### Finding the pressure that gives Ag2Se (Pn-3m) a target volume per atom

Target: a volume per atom of 27.75 Å³ ± 0.04 Å³ for Ag2Se (Pn-3m). The setting varied is pressure, and each run is an LDA calculation in VASP 6.6.1. The available settings are limited to 0, 0.5, 1 and 1.5 GPa.

The search begins at 0 GPa, which yields 28.02 Å³.

It is known that pressure lowers the volume per atom. As the value at this point was too high, 1 GPa was chosen next and returned 27.50 Å³.

The last two runs, joined by a straight line, point to about 0.52 GPa. Taking the nearest available setting, 0.5 GPa, gives 27.76 Å³.

As this is close enough to the target of 27.75 Å³, no further runs were needed.